### Screening crystals of space group Imm2 for a target band gap

Which of 10 crystals of space group Imm2 has a band gap of 2.0 eV within 0.1 eV? The band gap is calculated with PBEsol+D3(BJ) in GPAW, one candidate at a time. The structures had been relaxed with PBEsol before these calculations. The mean atomic mass of each candidate is already known:

| candidate | mean atomic mass (u) |
|---|---|
| MgCd2Te3 | 105.32 |
| Zn2HgSe3 | 94.71 |
| Cd3Te2Se | 111.90 |
| GeSn2Pb3 | 155.27 |
| AlGa2In2As5 | 77.07 |
| LiNO2 | 13.24 |
| Al4GaSb5 | 78.65 |
| AlGaInN3 | 42.26 |
| Zn5TeSe4 | 77.04 |
| AlGaInP3 | 50.74 |

The choice uses the trend found earlier for crystals of space group Imm2: a higher mean atomic mass mostly comes with a smaller band gap. For the first candidate, Zn5TeSe4, the band gap is 0.9 eV. The value falls short of the target, so LiNO2, with a lower mean atomic mass of 13.24 u, comes next and gives 2.0 eV. It is thus the crystal sought, identified after two runs.